At which biaxial strain in the (100) plane does the mean nearest-neighbour distance of CeRu2Si2 (I4/mmm) reach 2.514 Å, within 0.003 Å? To answer this, we ran PBEsol calculations in the unnamed code. We only have calculations at -3, -2, -1 and 0 %, so those are the settings to choose from.

The search begins at 0 %, with a result of 2.530 Å.

So far the result is too high. We know that stretching a crystal usually moves its atoms apart, so the search moves to -2 %. That run gives 2.494 Å.

A straight line through the last two runs reaches the target at about -0.9 %. The nearest available setting is -1 %, which gives 2.512 Å.

This is close enough to the target of 2.514 Å, and the search ends after three runs.